### Finding the thickness of a film with (110) faces that gives ZnSe (zinc blende) the band gap we want

The question was at which thickness of a film with (110) faces the band gap of ZnSe (zinc blende) reaches 1.93 eV, within 0.01 eV. I answered it with PBEsol calculations in VASP 6.6.1. Runs are possible at 6, 8, 10 and 12 Å and at no setting in between.

Starting at 10 Å, the calculation gave 1.78 eV.

Since the value was too low and a single run gives no direction, I tried 12 Å next and got 1.71 eV.

That went the wrong way, so I tried 8 Å, on the other side. It gave 1.90 eV.

Still short of the target after a step the right way, I tried 6 Å, which gave 1.93 eV.

With that, the target of 1.93 eV is met within the tolerance, and the search is done.